A target maximum zone-centre phonon frequency without LO shift among crystals that contain tantalum

Using PET-OMat-S in UPET 0.3.1, I calculate the maximum zone-centre phonon frequency without LO shift of one candidate at a time until one of 14 crystals that contain tantalum reaches 446 cm⁻¹, within 20 cm⁻¹. I start from the bulk modulus of each candidate, known from earlier calculations:

| candidate | bulk modulus (GPa) |
|---|---|
| TiTaNbC3 (I4mm) | 281 |
| TaNbV (Imma) | 179 |
| TaNbAgMo3 (Cmm2) | 188 |
| HfTa2WSi4 (Pm) | 195 |
| TaAlRu2 (Heusler) | 233 |
| TaVC2 (R-3m) | 285 |
| Ta2W2CN3 (Imm2) | 346 |
| TaNiSi (half-Heusler) | 197 |
| ZrTaV2Si8 (C222) | 160 |
| TaCoSn (half-Heusler) | 166 |
| TaVCN (P4/mmm) | 283 |
| TaV2W (Heusler) | 201 |
| TaAl10Co (R-3) | 101 |
| Ta2VN3 (Pmn2_1) | 336 |

I choose the next candidate using a trend from earlier results: in crystals that contain tantalum, a higher bulk modulus mostly comes with a higher maximum zone-centre phonon frequency without LO shift. For TiTaNbC3, the first crystal I calculate, the result is 666 cm⁻¹. Too high, so the next candidate should have a lower bulk modulus. I pick HfTa2WSi4, with 195 GPa, which gives 433 cm⁻¹. This crystal meets the requirement, so no further candidates need to be checked.